PBE calculations in Quantum ESPRESSO are used to find, among 10 films that contain silicon, one with a minimum direct gap of 0.5 eV. A result within 0.1 eV counts as a match. Candidates are calculated one by one. Earlier calculations give the mean nearest-neighbour distance of each candidate. They are listed below.

| candidate | crystal structure | film | mean nearest-neighbour distance (Å) |
|---|---|---|---|
| SnSiO4(100) | I-4 | 5.3 Å | 1.710 |
| SiGeN2O(010) | Cc | 8.5 Å | 1.694 |
| SnGeSiC(11-20) | P3m1 | 3.7 Å | 2.003 |
| SiS2(110) | – | 10 Å, S at the surface | 2.096 |
| TiSiC2(10-10) | P6_3mc | 14.0 Å | 1.910 |
| HfSiSe(100) | P4/nmm | 7.1 Å | 2.609 |
| SiGeO4(010) | P2_1/c | 4.4 Å | 1.752 |
| Si4GeC3(010) | Cm | 6.4 Å | 1.902 |
| Sc2TiSiO7(010) | Cm | 8.8 Å | 1.782 |
| SiGe2Pb3(11-20) | P3m1 | 4.5 Å | 2.730 |

For films that contain silicon, the minimum direct gap mostly falls as the mean nearest-neighbour distance rises. Earlier results show this. The choice of the next candidate follows it. The first run is for SiS2(110). Its minimum direct gap is 2.5 eV. This is too high. A crystal with a larger mean nearest-neighbour distance is next: SiGe2Pb3(11-20), with 2.730 Å. It gives 0.6 eV. That is close enough to 0.5 eV. This crystal is the one looked for.